Searching crystals that contain carbon for a target elastic constant C44

This entry looks for an elastic constant C44 of 136.33 GPa, to within 3.00 GPa, among 10 crystals that contain carbon, calculating one candidate at a time with PET-OMat-S in UPET.

Earlier calculations already give the volume per atom of every candidate, listed below.

| candidate | structure | volume per atom (Å³) |
|---|---|---|
| TaSi5SnC5 | P3 | 12.374 |
| Zr2Hf2CN3 | R3m | 12.142 |
| Ti4GaBiC2 | P-6m2 | 15.015 |
| Ta3NbC4 | P4/mmm | 11.277 |
| YIn3C3 | P6_3/mmc | 16.642 |
| Ta2NbC3 | P-6 | 12.323 |
| HfNb2C | P6_3/mmc | 16.348 |
| TiNb3CN3 | P4/mmm | 10.833 |
| Nb4MoCN4 | R3m | 11.035 |
| NbWC2 | P4/mmm | 10.932 |

For crystals that contain carbon, past results show a larger volume per atom usually together with a lower elastic constant C44. Candidates are picked accordingly. First candidate: Ti4GaBiC2, with an elastic constant C44 of 65.50 GPa. Below target, so the next pick is Ta3NbC4, whose volume per atom, 11.277 Å³, is smaller. Result: 136.44 GPa. This is the crystal we were looking for, so the search stops here.